## Pressure and the density of ScTaPb2O6 (P4/mmm)

Sought here is the pressure at which ScTaPb2O6 (P4/mmm) attains a density of 9.59 g/cm³, within 0.07 g/cm³, as calculated with r2SCAN in VASP. Only the following settings are available for the runs: 0, 4, 8 and 16 GPa.

The search begins at 0 GPa, which gives 9.07 g/cm³. It is known that pressure raises the density. As the current value is too low, the next setting is 8 GPa, and it gives 9.45 g/cm³. Right direction, not far enough. Going further, to 16 GPa, gives 9.79 g/cm³. The search ends without a match. Between 8 GPa and 16 GPa, which are neighbours among the available settings, the target of 9.59 g/cm³ is bracketed, yet both results miss the tolerance. The nearer one belongs to 8 GPa (9.45 g/cm³), and linear interpolation puts the target at about 11.3 GPa.

The table below gives every run in the order of execution.

```
pressure (GPa)	density (g/cm³)
0	9.07
8	9.45
16	9.79
```